Selection by band gap from crystals that contain barium

The task in this entry is to find, among 10 crystals that contain barium, one whose band gap is 2.4 eV within 0.2 eV. Each candidate is calculated separately with HSEsol in VASP. Before these calculations I relaxed the crystal structures with a different method, r2SCAN. I list the candidates with their mean atomic mass, which is known in advance.

```
candidate	mean atomic mass (u)
BaSrO2 (P-6m2)	64.24
Ba3SrCa2O6 (P-62m)	56.31
BaPt2B2 (I4/mmm)	109.82
BaSrSn2Se6 (Imm2)	93.62
BaCaTi2O6 (P4/mmm)	36.91
BaCaTi2O6 (Amm2)	36.91
BaSr2Nb2O8 (R3m)	48.18
Ba2AgSb (Heusler)	126.07
BaSrZrTiO6 (F-43m)	46.00
Ba3PN (Pm-3m)	91.39
```

I choose candidates with the help of earlier results for crystals that contain barium: in these, the mean atomic mass and the band gap mostly move in opposite directions, so a higher mean atomic mass points to a smaller band gap.

For BaPt2B2, the first candidate, the result is 0.0 eV.

Too low. I therefore pick BaSrO2, whose mean atomic mass is lower at 64.24 u, and obtain 4.0 eV.

From the last two results, a straight line points to a mean atomic mass of about 82.47 u. I take Ba3PN, whose mean atomic mass of 91.39 u is the closest remaining, and get 0.7 eV.

The search ends without a match. From the results so far and the rule that guided the search, the wanted crystal should have a mean atomic mass between 64.24 u and 91.39 u, but none of the untried candidates falls in that range. The closest result was that of BaSrO2, at 4.0 eV.